**Which biaxial strain in the (111) plane puts the in-plane stress of CdO (rock salt) where I want it**

Question for this entry: at which biaxial strain in the (111) plane does the in-plane stress of CdO (rock salt) come to -3.1 GPa (within 0.3 GPa)? I answer it with PBE+D3(BJ) runs in CP2K. For this, I am restricted to runs at -1.5, -0.75, +0.75 and +1.5 %.

I started at +1.5 % and got 2.7 GPa. So far the result is too high. I know that more stretching needs more tensile stress, so the next setting to try was -0.75 %. It gave -1.4 GPa. The last two runs, joined by a straight line, point to about -1.68 %. The closest I can take is -1.5 %, which gives -2.9 GPa. That matches -3.1 GPa within tolerance. Done.

Below is each run I described above, listed in the order of running.

```
strain (%)  in-plane stress (GPa)
1.5                           2.7
-0.75                        -1.4
-1.5                         -2.9
```